### Identifying a candidate with the required maximum zone-centre phonon frequency without LO shift among crystals of space group R3m

Which of 13 crystals of space group R3m has a maximum zone-centre phonon frequency without LO shift of 564.5 cm⁻¹, within 20.0 cm⁻¹? To answer this, candidates are calculated one after another using PBEsol in Quantum ESPRESSO.

Earlier calculations give the following values of volume per atom for the candidates.

```
candidate,volume per atom (Å³)
CrCuS2,15.7
AlBP2,15.8
ScAlN2,12.3
HfSnO3,14.2
HgCdSe2,28.6
ScAlIn2N4,11.1
MgPbSeS,22.9
Tl3AsS3,25.5
GaTlAsP,24.8
Al3In2As3P2,23.8
MgSiN2,10.8
RbBrO3,17.7
LiAlS2,19.5
```

The choice is guided by earlier results for crystals of space group R3m, in which a larger volume per atom usually accompanies a lower maximum zone-centre phonon frequency without LO shift.

1. A first calculation, for MgSiN2, returns 1047.4 cm⁻¹.
2. With the value above the target, a candidate with a larger volume per atom is needed, and MgPbSeS (22.9 Å³) gives 232.3 cm⁻¹.
3. Drawing a straight line through the two latest results gives a volume per atom of about 18.0 Å³. RbBrO3, with 17.7 Å³, is the nearest of those remaining and gives 772.9 cm⁻¹.
4. Linear estimate from the last two results: volume per atom about 19.7 Å³. Closest remaining candidate: LiAlS2, at 19.5 Å³. Result: 564.5 cm⁻¹.

That matches the target of 564.5 cm⁻¹ to within tolerance, so this crystal is the one sought, found after four runs.